We look for the pressure that brings the volume per atom of AlIn2SbAs2 (P3m1) to 28.04 Å³, allowing a deviation of 0.07 Å³. The runs are PET-MAD-S 1.6 calculations carried out in UPET. Here the available settings are 0, 1, 2 and 3 GPa, and results exist for no others.

We begin at 0 GPa and obtain 28.54 Å³. The result up to now is too high. It is known that pressure lowers the volume per atom, so the setting should be changed in that sense, and we therefore try 2 GPa, obtaining 27.58 Å³. Drawing a straight line through the last two results, we expect the target near 1.0 GPa. We therefore run at 1 GPa, the closest available setting, and obtain 28.03 Å³. With this result inside the tolerance, the search is finished.

In order of execution, the runs just described are summarised below.

| pressure (GPa) | volume per atom (Å³) |
|---|---|
| 0 | 28.54 |
| 2 | 27.58 |
| 1 | 28.03 |